Here is the question. At which share of Pt replaced by Ni does the Poisson's ratio of PtAs2 (Pa-3) reach 0.290, within 0.002? We answer it with PBEsol calculations in the unnamed code. There are runs at 0, 25, 50, 75 and 100 %. Those are the only settings we can use.

We start at 25 %. The result is 0.258. Too low. With only one point, the direction is unclear. A second run at 75 % gives 0.277.

The trend is right. We just need more of it, so we run at 100 %. That gives 0.291. This meets the target 0.290 within the tolerance. No more runs are needed.